Which of these 13 crystals of four elements reaches a Debye temperature of 341 K within 20 K? Running them in turn with SevenNet-0 in SevenNet. The table lists the volume per atom for each candidate. These values come from earlier calculations.

| candidate | volume per atom (Å³) |
|---|---|
| BaSrIrO4 (I4mm) | 15.1 |
| Mg2TiGeO6 (R3) | 10.3 |
| NbVSn2O8 (Immm) | 12.1 |
| Zn2CdSnO4 (Pm) | 14.3 |
| Li3AlGa2O6 (C2/m) | 8.9 |
| K2TiTeO6 (Amm2) | 12.9 |
| ZnCd2TeSe2 (Imm2) | 29.8 |
| Mg2Sc3GaO8 (R-3m) | 11.9 |
| Al2Tl2SO3 (R-3m) | 20.0 |
| FeNiSiGe (P2_1) | 11.9 |
| BaCaHf2O6 (Pmm2) | 14.4 |
| AlGaInP3 (Cm) | 22.5 |
| MgGa2Te2Se2 (C2) | 29.3 |

For crystals of four elements, a larger volume per atom mostly goes with a lower Debye temperature. That is from earlier results. We use it to pick the next candidate.

Started with Mg2Sc3GaO8. Got 603 K.

Too high. Next comes AlGaInP3, whose volume per atom is larger at 22.5 Å³. Its result is 341 K.

The crystal we looked for is found. The search ends.